We want to know the pressure at which In2Ni3Cu (P-6m2) has a volume per atom of 13.75 Å³, to within 0.05 Å³. The runs below were done with PET-OMat-S in UPET 0.3.1. Keep in mind that runs exist for 0, 3, 6 and 12 GPa only.

Starting at 0 GPa, we obtain 14.32 Å³. We know that pressure lowers the volume per atom. With the value too high, the next run uses 3 GPa and gives 14.00 Å³. From a linear estimate based on the last two runs, the target should lie at about 5.3 GPa. Running at 6 GPa, the closest available setting, gives 13.72 Å³. This is within the tolerance, so the search stops here.